### Identifying, among films that contain cadmium, a crystal of given electron affinity

Which of 12 films that contain cadmium has an electron affinity of 4.5 eV, within 0.1 eV, is determined by calculating the electron affinity of one candidate at a time with PBE in VASP. The band gap of each candidate is known from earlier calculations and is listed below.

| candidate | crystal structure | film | band gap (eV) |
|---|---|---|---|
| ZnCd4Te5(100) | Imm2 | 4.6 Å | 1.99 |
| Cd2SiO4(010) | Pbam | 14.6 Å | 0.51 |
| MgCdS2(11-20) | P3m1 | 8.2 Å | 2.49 |
| MgZn2CdTe4(010) | Cm | 11.2 Å | 1.64 |
| CdTe(11-20) | wurtzite | 7.0 Å | 1.76 |
| ZnCdHg2S4(010) | Cm | 10.3 Å | 1.09 |
| Zn3Cd2TeS4(11-20) | R3m | 6.1 Å | 1.76 |
| CdGe2Te3(11-20) | – | 13 Å, Cd at the surface | 0.45 |
| Mg3CdO4(010) | Cm | 8.4 Å | 1.98 |
| ZnCd3Se2S2(010) | Cm | 8.4 Å | 1.59 |
| Cd3Te2S(10-10) | – | 12 Å, S at the surface | 0.96 |
| CdS(110) | zinc blende | 12.4 Å | 1.48 |

For films that contain cadmium, earlier results indicate that the electron affinity is mostly smaller where the band gap is larger. This trend is used to select the next candidate.

CdTe(11-20) is calculated first. Its electron affinity is 3.7 eV. As the result lies below the target, Cd2SiO4(010) is chosen next for its smaller band gap of 0.51 eV. It yields 4.7 eV. A linear estimate from the last two results puts the target near a band gap of 0.76 eV. The nearest remaining candidate is Cd3Te2S(10-10) (0.96 eV), which yields 4.6 eV. With this result the target of 4.5 eV is met within the tolerance, and the search among the crystals ends here.